The question is which of 12 crystals of space group I-4m2 reaches a band gap of 0.77 eV, within 0.10 eV. Each candidate is calculated in turn, with GLLB-SC in GPAW. These calculations start from structures relaxed with another method, PBEsol.

Known mean atomic mass of the candidates:

| candidate | mean atomic mass (u) |
|---|---|
| CsScF4 | 42 |
| AlIn2Sb3 | 104 |
| Si3GeSn2 | 66 |
| SiGe | 50 |
| ZrTiO4 | 34 |
| Ga3AsP2 | 58 |
| AlGa2As3 | 65 |
| Al2GaP3 | 36 |
| MgScSe2I | 71 |
| TiSi2C3 | 23 |
| AlGa2N3 | 35 |
| AlGa2P3 | 43 |

For crystals of space group I-4m2, earlier results link mean atomic mass and band gap. A higher mean atomic mass mostly comes with a smaller band gap. The choice below follows this. Run 1 is for CsScF4. It gives 11.16 eV. The result is too high. Next is a crystal with a higher mean atomic mass: AlIn2Sb3, with 104 u. It gives 0.74 eV. This crystal meets the target. The search is complete.